Which of the crystals of space group I-4m2 that contain phosphorus meets the maximum zone-centre phonon frequency without LO shift requirement

Goal: pick, from 10 crystals of space group I-4m2 that contain phosphorus, a crystal with a maximum zone-centre phonon frequency without LO shift of 384.82 cm⁻¹ within 10.00 cm⁻¹. The maximum zone-centre phonon frequency without LO shift comes from PET-OMat-S runs in UPET, one candidate at a time.

For each candidate, the volume per atom is known from earlier calculations and appears in the following table.

```json
[
  {"candidate": "Al2InSbP2", "volume per atom (Å³)": 25.56},
  {"candidate": "Al3PN2", "volume per atom (Å³)": 13.42},
  {"candidate": "Ga2InAsP2", "volume per atom (Å³)": 23.64},
  {"candidate": "Ga2BP3", "volume per atom (Å³)": 17.48},
  {"candidate": "In5As2P3", "volume per atom (Å³)": 27.70},
  {"candidate": "AlGa2As2P", "volume per atom (Å³)": 22.70},
  {"candidate": "Al5As3P2", "volume per atom (Å³)": 22.43},
  {"candidate": "AlGa2P3", "volume per atom (Å³)": 20.87},
  {"candidate": "AlIn2P3", "volume per atom (Å³)": 24.37},
  {"candidate": "GaIn2P3", "volume per atom (Å³)": 24.49}
]
```

Within crystals of space group I-4m2 that contain phosphorus, a larger volume per atom mostly means a lower maximum zone-centre phonon frequency without LO shift, as earlier results show. This trend steers the selection.

1. Starting with Ga2BP3, we obtain 637.56 cm⁻¹.
2. That is too high, so the next candidate has a larger volume per atom: Al2InSbP2, at 25.56 Å³. It gives 378.86 cm⁻¹.

The result lies within the tolerance, so this is the crystal we look for, found after two runs.